Tuning the minimum optical phonon frequency of KI (NiAs type) by pressure

The target is a minimum optical phonon frequency of 63.69 cm⁻¹ for KI (NiAs type), with a tolerance of 1.00 cm⁻¹. We vary the pressure and compute each setting with MACE-MPA-0 in MACE 0.3.16. Runs are possible only at 0, 1, 2 and 3 GPa, and the search therefore stays within this set.

We begin with a run at 0 GPa. It gives 42.28 cm⁻¹.

The first run uses the outermost setting and returns a value that is too low, so every remaining candidate lies on one side of it. The next run uses 2 GPa and gives 54.72 cm⁻¹.

A straight line through the two latest runs points to about 3.4 GPa. The closest available setting, 3 GPa, returns 63.00 cm⁻¹.

With this result inside the tolerance around the target of 63.69 cm⁻¹, the search concludes after three runs.

All runs from this protocol appear below, in the order we carry them out.

| pressure (GPa) | min. optical phonon at Γ (cm⁻¹) |
|---|---|
| 0 | 42.28 |
| 2 | 54.72 |
| 3 | 63.00 |